**Matching a wanted elastic constant C33 within crystals of space group P3m1 that contain sulfur**

This part records a search among 13 crystals of space group P3m1 that contain sulfur for an elastic constant C33 of 100.17 GPa, within 2.00 GPa. Each candidate was calculated on its own with PET-OMat-S in UPET 0.3.1. For reference, this table shows the mean nearest-neighbour distance of each candidate from earlier calculations.

```
candidate	mean nearest-neighbour distance (Å)
Be3HgSeS3	2.19
Zn8Te3SeS4	2.43
Zn4Hg2SeS5	2.41
Cd6Te3Se2S	2.72
Zn6Te3Se2S	2.51
Cu6Te2SeS3	2.34
Zn3Cd5SeS7	2.48
CdZnS2	2.41
HgPbSeS	2.72
Mg2Cd4Se3S3	2.56
Mg2Cd4SeS5	2.53
Hg6Te3Se2S	2.74
Zn4Cd4SeS7	2.44
```

In my earlier results for crystals of space group P3m1 that contain sulfur, those with a larger mean nearest-neighbour distance mostly have a lower elastic constant C33. I used this to guide the choice, but only within crystals of space group P3m1 that contain sulfur.

1. First I calculated Zn4Hg2SeS5 and got 119.63 GPa.
2. The result was above the target, so the next run was Zn6Te3Se2S, with its larger mean nearest-neighbour distance of 2.51 Å. It gave 95.22 GPa.
3. From a linear estimate through the last two results, the target lies near a mean nearest-neighbour distance of 2.49 Å. The closest remaining candidate is Zn3Cd5SeS7, at 2.48 Å. It gave 105.52 GPa.

The search ended with no crystal found. From the rule I followed and the values collected so far, I expected the mean nearest-neighbour distance of the wanted crystal to fall between 2.48 Å and 2.51 Å. No candidate left untried has a mean nearest-neighbour distance in that interval. Of the crystals I did compute, Zn6Te3Se2S came closest, with 95.22 GPa.